Finding the thickness of a film with (110) faces that gives MgO (rock salt) a chosen minimum direct gap

In this search, the setting that changes is the thickness of a film with (110) faces, and the goal is a minimum direct gap of 2.15 eV for MgO (rock salt), within 0.01 eV. All runs use PBEsol in VASP. It helps to keep in mind that the calculations cover just 4.5, 8.9, 13.4 and 17.9 Å, and nothing beyond these settings.

The search opens at 8.9 Å, with a result of 2.07 eV.
That is too low, and a single run does not show which way to move, so a second run is made at 13.4 Å. It gives 2.15 eV.
The value now falls within the accepted range around the target, so the search is complete after two runs.